### Share of Ge replaced by C needed for a given lattice parameter c in Ge (P6_3/mmc)

At what share of Ge replaced by C does the lattice parameter c of Ge (P6_3/mmc) come to 4.2228 Å, within a tolerance of 0.1000 Å? Calculations with r2SCAN in GPAW are used to find out. Calculations for this entry are available only at 0, 25, 62.5, 87.5 and 100 %.

At 0 %, the starting point, the calculation yields 6.6066 Å. Too high at the extreme setting, so the next run moves inward. At 25 % the result is 6.0236 Å. Still short of the target after a step in the right direction, the next run goes on to 62.5 % and gives 5.0566 Å. Taking a straight line through the previous two runs, the target falls at about 95 %, and the closest setting that can be used, 100 %, produces 4.1651 Å. The value is close enough to the target of 4.2228 Å, which ends the search after four runs.

For reference, every run mentioned so far appears below, in the sequence in which it was performed.

| share replaced (%) | c (Å) |
|---|---|
| 0 | 6.6066 |
| 25 | 6.0236 |
| 62.5 | 5.0566 |
| 100 | 4.1651 |